I searched for the share of P replaced by As at which the band gap of Cs2SiP2 (Ibam) is 1.785 eV, give or take 0.010 eV, using HSE06@PBE in GPAW. For the geometries, I used structures relaxed with PBEsol. For the setting itself, the options are limited to 0, 25, 50, 75 and 100 %.

Starting at 75 %, the calculation gave 1.837 eV. The value was above the target, so I added a run at 50 % to see the direction. That gave 1.906 eV.

The last two runs, joined by a straight line, point to roughly 94 %. I used 100 %, the closest available, and it gave 1.786 eV. That was close enough, so the search ended after three runs.